On the pressure required for a chosen mean nearest-neighbour distance in ZnPbTe2 (P-6m2)

For ZnPbTe2 (P-6m2), the mean nearest-neighbour distance is to be brought to 2.7950 Å, within 0.0008 Å, by varying the pressure. Calculations with PBE+D3(BJ) in CP2K 2026.2 supply the values. No setting other than 0, 0.5, 1 and 1.5 GPa is available for a run.

Run one is made at 0 GPa and gives 2.8008 Å.

So far the result is too high. It is known that pressure usually brings the atoms closer together. The search therefore moves to 0.5 GPa, which gives 2.7945 Å.

This is within the tolerance, and the search ends.

By interpolation between the runs, the value of exactly 2.7950 Å falls at about 0.460 GPa.